We run VASP with r2SCAN on W3Si4Ge2 (Cm) and change the biaxial strain in the (001) plane until the volume per atom lands on 14.447 Å³, within 0.020 Å³. We can only run calculations at 0, +0.75, +1.5 and +2.25 %, so those are the settings we have to work with.

The first run, at 0 %, gives 13.965 Å³. Right now we are too low. Here the physics helps: stretching a crystal usually gives it more volume. That points us to +0.75 %, which gives 14.126 Å³. A straight line through our last two results says about +2.25 %. We pick +2.25 %, the setting nearest to it, and get 14.455 Å³. We are within the tolerance now, so we can stop. In total it takes three runs.

The table below lists every run from above, in the order we ran them.

| strain (%) | volume per atom (Å³) |
|---|---|
| 0 | 13.965 |
| 0.75 | 14.126 |
| 2.25 | 14.455 |